The aim was a density of states near the Fermi level of 0.285 states/eV per atom for Al2NiCu (Cm), within 0.009 states/eV per atom, by varying the share of Cu replaced by Fe. Calculations used PBE in the unnamed code. Only 0, 11.11, 16.67 and 25 % are available as settings for the runs.

We started at 16.67 %. This gives 0.338 states/eV per atom. Since the result is too high, we tried 25 % to see the trend. It gives 0.353 states/eV per atom. The step was in the wrong direction. A run at 11.11 %, on the other side, gives 0.309 states/eV per atom. A straight line through the last two runs reaches the target at about 3.5 %. The nearest available setting is 0 %, which gives 0.264 states/eV per atom. The search ended without a setting that meets the tolerance. The results for the neighbouring settings 0 % and 11.11 % bracket the target of 0.285 states/eV per atom, yet both miss it. 0 % comes closest, at 0.264 states/eV per atom. A linear fit between the two points crosses the target at about 5.2 %.